Biaxial strain in the (001) plane as a control of the density in ZrHfO4 (P-4m2)

For ZrHfO4 (P-4m2), we seek the biaxial strain in the (001) plane giving a density of 8.43 g/cm³, with a tolerance of 0.02 g/cm³, from rev-vdW-DF2 calculations carried out in CP2K 2026.2. Calculations are available only at -1.2, 0, +1.2 and +2.4 %.

Starting at 0 %, we obtain 8.26 g/cm³.
The value so far is too low. Since stretching a crystal usually lowers its density, the next run used −1.2 %, which gave 8.42 g/cm³.
With this, the search for 8.43 g/cm³ is complete after two runs.